### Target density for Si2GeN4 (P2_1/m) through adjustment of the biaxial strain in the (001) plane

This section describes a search: at which biaxial strain in the (001) plane does the density of Si2GeN4 (P2_1/m) come to 3.935 g/cm³, within 0.010 g/cm³? The calculations were done with PBE, using Quantum ESPRESSO 7.5. We can run the calculation at -2, -1, 0, +1 and +2 %, and at no other setting.

The first run, at 0 %, gives 3.881 g/cm³. The result so far is too low, and stretching a crystal usually lowers its density. On that basis the search continues with −2 %, which returns 3.983 g/cm³. Following a straight line through the last two runs leads to roughly −1.1 %. The closest available setting, −1 %, yields 3.931 g/cm³. That is close enough to the target of 3.935 g/cm³, and the search stops after three runs.